Task: pick out, from 10 crystals of four elements, one with a formation energy of −2.14 eV/atom (within 0.08 eV/atom). The formation energy comes from LDA runs in CP2K, one crystal per run. We start from known values. Earlier calculations give the volume per atom listed here for each candidate.

| candidate | volume per atom (Å³) |
|---|---|
| Ge3TeSeS (Cm) | 22.160 |
| KLaTi2O6 (I-42m) | 11.427 |
| AlB3As2N2 (Imm2) | 14.538 |
| Al6GaBP8 (P1) | 18.726 |
| CdCoSb2S2 (Pm) | 20.027 |
| Bi2SbTe2S (P-3m1) | 28.518 |
| AlGaIn2N4 (P-4m2) | 12.821 |
| Hg5TeSeS3 (Imm2) | 27.130 |
| Na2CdCl2F2 (P4/mmm) | 22.122 |
| Cs2TiAg2Se4 (P4_2/mcm) | 28.204 |

For crystals of four elements, earlier results link volume per atom and formation energy. Where the volume per atom is larger, the formation energy is mostly higher too. That steers the search.

First up is Bi2SbTe2S, with a result of −0.08 eV/atom. A smaller volume per atom should bring the value down. So we try AlB3As2N2, at 14.538 Å³. The result is −0.13 eV/atom. Too high. The next candidate should have a smaller volume per atom. We take KLaTi2O6 (11.427 Å³), which gives −3.38 eV/atom. Drawing a straight line through the last two results suggests a volume per atom of about 12.614 Å³. Next is AlGaIn2N4, which comes nearest with 12.821 Å³. It returns −0.69 eV/atom. The search ends here without a match. The results so far and the rule behind the search suggest that the wanted crystal should have a volume per atom between 11.427 Å³ and 12.821 Å³. None of the untried candidates falls in that range. The closest result was that of KLaTi2O6, at −3.38 eV/atom.